Target: electron affinity of AlInP2 (R3m) equal to 4.031 eV, tolerance 0.020 eV. Variable: thickness of a film with (11-20) faces. Method: PBE. Program: Quantum ESPRESSO. Runs are available only at the following settings: 4, 8.1, 12.1 and 16.2 Å.

The first run is made at 16.2 Å and gives 4.110 eV.

First run: boundary setting, value too high. Consequently only one direction is open. The next run, with 8.1 Å, returns 4.019 eV. This value lies within the tolerance around the target of 4.031 eV, so the search stops here.